Problem: for NaLaTi2O6 (P4/mmm), which strain along [010] under uniaxial stress brings the uniaxial stress to -2.6 GPa within 0.5 GPa? Each trial is a SevenNet-0 calculation in SevenNet. Runs are possible only at -2.4, -1.2, +1.2 and +2.4 %.

Run 1, at -2.4 %, gives -5.1 GPa. With the value too low and given that more stretching needs more tensile stress, the search moves to -1.2 %. Result: -2.4 GPa. Close enough to -2.6 GPa, within the tolerance. Done.